# Search among crystals that contain iodine for a target volume per atom

MS2 calculations in GPAW 26.7.0 are run one candidate at a time to find which of 12 crystals that contain iodine has a volume per atom of 26.999 Å³, within 0.800 Å³.

The table lists the mean atomic mass of each candidate, which is already known.

```
candidate         structure  mean atomic mass (u)
CsCuI3             P6_3/mmc                115.43
TlI               CsCl type                165.64
CuI             zinc blende                 95.22
CsI               CsCl type                129.91
Cs4IBr3               Im-3m                112.28
Cs2IBr               P4/mmm                118.16
NaI               rock salt                 74.95
Na2HI                P4/mmm                 43.47
CuAgI2                P-4m2                106.30
TlPbI3     cubic perovskite                158.46
CaMgAsI                Pmm2                 66.55
Na3LiI4               P-43m                 72.94
```

Guiding the choice here is a trend from earlier results for crystals that contain iodine, in which a higher mean atomic mass mostly comes with a larger volume per atom. Starting with Cs2IBr, the volume per atom comes out as 45.322 Å³. Too high. Next comes CaMgAsI, whose mean atomic mass is lower at 66.55 u, and it gives 36.602 Å³. Na2HI follows, as its mean atomic mass of 43.47 u is lower and the last result was too high. The result is 27.270 Å³. This is within the tolerance of the target, so this crystal is the one sought.